The task is to find the biaxial strain in the (001) plane that brings the strain normal to the plane of ZrTiO4 (P2/c) to -3.31 % within 0.30 %. I use PBEsol in VASP 6.6.1 for each run. Runs are only possible at -2.4, -1.2, +1.2 and +2.4 %.

I start at +1.2 %, which gives -1.69 %.

The result is too high. I know that a crystal that is stretched in a plane usually gets thinner across it, so the next setting is +2.4 %. It gives -3.21 %.

This satisfies the tolerance, so no further run is needed.